Task: among 9 gallium vacancies in crystals that contain phosphorus, find one with a defect formation energy of 4.478 eV, within 0.090 eV. Each candidate is calculated in turn with PBEsol in VASP 6.6.1.

Earlier calculations provide the maximum shift of a host atom. The table shows it for each candidate.

```
candidate   crystal structure                                               defect  max. shift of a host atom (Å)
Ga2SbP                   P3m1  Ga vacancy (next to 1 P and 3 Sb), cell of 35 atoms                          0.453
AlGa2InP4                  Cm           Ga vacancy (site 1 of 2), cell of 31 atoms                          0.685
Ga6AsP2N3                  Cm           Ga vacancy (site 5 of 6), cell of 23 atoms                          1.986
AlGa3AsP3                 R3m           Ga vacancy (site 2 of 3), cell of 31 atoms                          0.267
AlGa4AsP4                  Cm           Ga vacancy (site 3 of 4), cell of 29 atoms                          0.208
Al2GaP3                  C222                         Ga vacancy, cell of 23 atoms                          0.101
Ga2InSb2P                Imm2  Ga vacancy (next to 2 P and 2 Sb), cell of 29 atoms                          0.485
Ga6Sb3AsP2               P3m1           Ga vacancy (site 6 of 6), cell of 35 atoms                          2.019
Al2Ga6AsP7               P3m1           Ga vacancy (site 5 of 6), cell of 47 atoms                          0.482
```

Earlier results for gallium vacancies in crystals that contain phosphorus help here. In these, the defect formation energy is mostly lower when the maximum shift of a host atom is larger.

Start with the Ga vacancy in AlGa4AsP4. The result is 4.371 eV. That is too low. So a crystal with a smaller maximum shift of a host atom is next: the Ga vacancy in Al2GaP3, with 0.101 Å. It gives 4.463 eV. This crystal matches the target. The search ends.